Target: a mean nearest-neighbour distance of 1.752 Å ± 0.001 Å for ScInSiGeO7 (P1). Runs with PBEsol in the unnamed plane-wave code vary the biaxial strain in the (001) plane until the target is met. Runs are possible only at -2.4, -1.2, 0, +1.2 and +2.4 %.

Starting at 0 %, the calculation returns 1.757 Å. The current result is too high. It is known that stretching a crystal usually moves its atoms apart. This points to -1.2 %, which gives 1.752 Å. This meets the target of 1.752 Å within the tolerance, and the search stops.